### Tuning the volume per atom of GaAlN2 (Pmn2_1) by strain along [100] under uniaxial stress

The aim is to find the strain along [100] under uniaxial stress that gives GaAlN2 (Pmn2_1) a volume per atom of 11.038 Å³, to within 0.010 Å³. Runs with PBE in VASP settle the question. Runs are available only at the following settings: -2.4, -1.2, 0, +1.2 and +2.4 %.

The first run, at 0 %, gives 11.190 Å³. The value so far is too high. Since stretching a crystal usually gives it more volume, the next setting to try is -1.2 %, and it gives 11.117 Å³.

A linear estimate from the last two runs points to about -2.5 %. The run is made at -2.4 %, the nearest available setting, and yields 11.042 Å³. This result is close enough to the target of 11.038 Å³, and the search stops after three runs.